I wanted to find the biaxial strain in the (0001) plane at which Ti2Ta2VC5 (R-3m) had a density of 9.220 g/cm³, to within 0.030 g/cm³, and ran PET-OMAD-S calculations in UPET to find it. Runs were possible at -1.5, 0, +1.5 and +3 % and at no other settings.

I started at -1.5 %, which gave 9.546 g/cm³. Since stretching a crystal usually lowers its density and the current value was too high, the next run went to 0 %. That run gave 9.369 g/cm³. From a linear estimate based on the last two runs, the target lay at about +1.3 %. I used +1.5 %, the nearest setting available, and got 9.200 g/cm³. With that run inside the tolerance, the search was complete after three runs.